At which pressure does the mean nearest-neighbour distance of CoSi2 (fluorite) reach 2.279 Å, within 0.001 Å? I answer this with r2SCAN calculations in VASP. The workflow only runs at a fixed set of settings, so I can choose among 0, 2, 4 and 6 GPa and no other values.

The run at 0 GPa comes first and gives 2.301 Å. So far the result has been too high. Pressure usually brings the atoms closer together, which is why I chose 2 GPa for the next run. The result was 2.293 Å. A straight line through the last two runs reaches the target at about 5.5 GPa. The nearest available setting is 6 GPa, which gives 2.279 Å. With that, the target is met and no further runs are needed.